The target is a longitudinal speed of sound of 2.3 km/s, within 0.1 km/s, among 11 crystals of space group P-3m1. Each candidate is calculated in turn with MACE-MPA-0, using MACE.

Earlier calculations give the volume per atom of each candidate, as listed below.

| candidate | volume per atom (Å³) |
|---|---|
| Ge3Se2S | 21.9 |
| Hf3CN2 | 11.9 |
| BaMg2As2 | 27.4 |
| ScAl3O6 | 10.0 |
| CuPdSn2 | 20.1 |
| ScIn3O6 | 13.7 |
| ScGa3O6 | 11.0 |
| Ti4In2CO | 14.9 |
| In3Rh2 | 19.9 |
| SrPbO2 | 17.9 |
| In3Au2 | 24.0 |

For crystals of space group P-3m1, earlier results show that the longitudinal speed of sound is mostly lower where the volume per atom is larger. This rule guides which candidate comes next. The search opens with ScGa3O6, whose longitudinal speed of sound comes out as 7.2 km/s. With the result too high, In3Au2 is chosen for its larger volume per atom of 24.0 Å³. It returns 2.3 km/s. This is the crystal the search was looking for, found after two runs.